The strain normal to the plane of ZnAg2GeS4 (I-4) is to be brought to 2.25 %, within 0.20 %, by adjusting the biaxial strain in the (001) plane. Each run is an LDA calculation in VASP. Results can be obtained at -1.5, -0.75, +0.75 and +1.5 % and at no other setting.

A first run at +1.5 % gives -2.27 %. The last value was too low, and a crystal that is stretched in a plane usually gets thinner across it. Accordingly, +0.75 % is tried next and yields -1.13 %. From the last two runs, a linear estimate puts the target at about -1.47 %. At -1.5 %, the nearest setting to this, the result is 2.23 %. The result meets the target within the tolerance, and the search stops here, after three runs.